To find the strain along [1-100] under uniaxial stress at which Zn5Se2S3 (R3m) has a uniaxial stress of -2.023 GPa (within 0.200 GPa), I ran a series of Stillinger-Weber calculations with LAMMPS 22 Jul 2025. Keep in mind that the available settings are limited to -2.4, -1.2, +1.2 and +2.4 %.

Starting at +1.2 %, the calculation yields 1.008 GPa. Because more stretching needs more tensile stress, a result that is too high points toward -1.2 %. Running that setting gives -1.001 GPa. Following a linear estimate based on the last two runs, the target lies near -2.4 %. The nearest available choice, -2.4 %, gives -2.050 GPa. That is within the tolerance of the target, so the search stops here.